The effective hole mass was to come to 1.44 mₑ, within 0.05 mₑ, for one of 12 crystals of space group Cmcm. The candidates were calculated singly with PBEsol in VASP. For each candidate the minimum direct gap was known from earlier calculations, as listed in the following table.

```
candidate  minimum direct gap (eV)
Sn2IF3                         2.4
MgSeO4                         3.1
InBr                           0.9
Ag2SiO3                        1.0
InCl                           1.0
Hf3N2O3                        3.4
Na2Si2Se5                      2.5
CsAgCl2                        2.6
Sc2SnO5                        3.7
TlCl                           2.1
MgWO4                          4.7
Ta3N5                          1.4
```

Earlier results for crystals of space group Cmcm showed that those with a larger minimum direct gap mostly had a larger effective hole mass. This guided the choice of candidates. The calculation for InBr, taken first, gave 0.24 mₑ. Too low, so the search moved to a larger minimum direct gap, choosing Hf3N2O3 at 3.4 eV. It gave 0.91 mₑ. Being too low, the result pointed to a larger minimum direct gap. MgWO4 (4.7 eV) was calculated next and gave 1.42 mₑ. This crystal met the target within the tolerance, so the search ended here.